The aim is to find the biaxial strain in the (0001) plane at which Sb2TeSe2 (R-3m) has a minimum direct gap of 0.249 eV (tolerance 0.004 eV). Calculations were run with r2SCAN+rVV10 in VASP. Before these calculations, all geometries had been optimised using PBE+D3(BJ). The available settings are limited to -1, 0, +1 and +2 %.

Starting at 0 %, the value obtained is 0.300 eV.

Too high so far. To establish the direction, a second point is taken at +1 %, which yields 0.272 eV.

The last two runs, joined by a straight line, point to about +1.8 %. Taking the nearest available setting, +2 %, gives 0.248 eV.

The value is accepted, being within the tolerance, and the search ends.